Searching among crystals of 5 elements for a crystal with a chosen maximum zone-centre phonon frequency without LO shift

This search looks among 8 crystals of 5 elements for a maximum zone-centre phonon frequency without LO shift of 786.1 cm⁻¹ within 20.0 cm⁻¹. Each candidate is calculated in turn with r2SCAN in the unnamed plane-wave code.

From earlier calculations, mean nearest-neighbour distance is already known for each candidate:

```
candidate     structure  mean nearest-neighbour distance (Å)
BaSr2MgSi2O8      P-3m1                               1.8512
ScAlCu2SeS3          P1                               2.3108
CaMg2ZnCd2O6         Cm                               2.0231
BaCaHfTiO6        F-43m                               2.1491
BaSr2MgGe2O8      P-3m1                               1.9324
In2Ag2IBr2Cl       P4mm                               2.8570
BaLiAgGeSe4         I-4                               2.5618
NaCdAgSiS4          I-4                               2.3129
```

For crystals of 5 elements, earlier results indicate that maximum zone-centre phonon frequency without LO shift mostly falls where mean nearest-neighbour distance is larger. The search uses this to pick candidates. The first candidate is BaLiAgGeSe4, with a maximum zone-centre phonon frequency without LO shift of 312.6 cm⁻¹. Since the result is too low, CaMg2ZnCd2O6 is chosen next for its smaller mean nearest-neighbour distance of 2.0231 Å, and it gives 593.1 cm⁻¹. Too low. Next is BaSr2MgSi2O8, whose mean nearest-neighbour distance of 1.8512 Å is smaller, with a result of 1013.2 cm⁻¹. From the last two results, a straight line points to a mean nearest-neighbour distance of about 1.9441 Å. Closest to that is BaSr2MgGe2O8, with 1.9324 Å, which gives 835.0 cm⁻¹. Closest so far is BaSr2MgGe2O8, at 835.0 cm⁻¹. Based on the results and the search rule, the wanted mean nearest-neighbour distance lies between 1.9324 Å and 2.0231 Å, but none of the candidates still untried falls there. The search is therefore closed without a match.